# Which of the crystals that contain silicon reaches the wanted degree of spin polarisation near the Fermi level

This search goes through 8 crystals that contain silicon until one reaches a degree of spin polarisation near the Fermi level of 62 % within 2 %. Calculations use revTPSS in VASP 6.6.1, one candidate at a time. The crystal structures were relaxed beforehand with PBE. The candidates and their known mean atomic masses are listed here.

```
candidate          mean atomic mass (u)
MnSi (P2_13)                      41.51
CoNiSi (P3m1)                     48.57
Zr2VIr3Si3 (Amm2)                 99.37
VGaSiC (P3m1)                     40.19
Zr2VPd3Si3 (Amm2)                 70.77
VInSi2S2 (P4mm)                   47.68
VSi2BiS2 (P4mm)                   63.37
Fe2CoSi (P4/mmm)                  49.68
```

Previous results for crystals that contain silicon show mean atomic mass and degree of spin polarisation near the Fermi level moving in opposite directions in most cases, with a higher mean atomic mass usually paired with a lower degree of spin polarisation near the Fermi level. This guides the selection.

First, Zr2VIr3Si3 is calculated, giving a degree of spin polarisation near the Fermi level of 5 %. The result is below the target. We move to a lower mean atomic mass and try Fe2CoSi (49.68 u), which gives 61 %. This crystal matches the target of 62 %, and the search ends after two runs.